The question here is at which strain along [100] under uniaxial stress the transverse strain of VWC (Pmn2_1) reaches 0.429 %, within 0.040 %. Calculations with PBE in GPAW are used to answer it. Calculations are available only at the following settings: -1.6, -0.8, +0.8 and +1.6 %.

Starting at +1.6 %, the result is −0.424 %. With the result too low, we can rely on a simple physical fact: a crystal that is stretched in one direction usually shrinks across it. The setting that this suggests next is +0.8 %, and it gives −0.216 %. From a linear estimate based on the last two runs, the target should be reached near −1.68 %. The closest setting we can use is −1.6 %, and it yields 0.443 %. This is close enough to 0.429 % to end the search, which took three runs in total.